Locating a target value of band gap among crystals of space group P3m1 that contain arsenic

We sought, among 12 crystals of space group P3m1 that contain arsenic, a crystal with a band gap of 0.58 eV, within 0.06 eV. The band gap was calculated for one candidate at a time with SCAN in GPAW. The structures employed here were taken from earlier relaxations performed with PBEsol. The candidates and their known mean atomic mass are as follows.

```
candidate   mean atomic mass (u)
Al2AsP                      40.0
In3SbAs2                   102.7
Al2GaAs3                    58.1
Al3SbAs2                    58.8
GaInAsP                     72.6
In2SbAs                    106.6
AlIn2SbAs2                  88.0
Ga2SbAs                     84.0
Al4Ga2As5P                  54.4
Al2SbAs                     62.7
Al4Sb3As                    68.5
In3SbAsP                    95.4
```

Earlier results for crystals of space group P3m1 that contain arsenic show that those with a higher mean atomic mass mostly have a smaller band gap, and this trend was used to guide the choice of candidates.

The first candidate is In2SbAs, for which the band gap comes out at 0.00 eV. This is too low, so a crystal with a lower mean atomic mass was chosen next: AlIn2SbAs2, with a mean atomic mass of 88.0 u. It gives 0.00 eV. The result is under the target, so we moved to GaInAsP, a crystal with a lower mean atomic mass (72.6 u). Its value is 0.62 eV. This crystal is therefore the one sought, and the search ends here.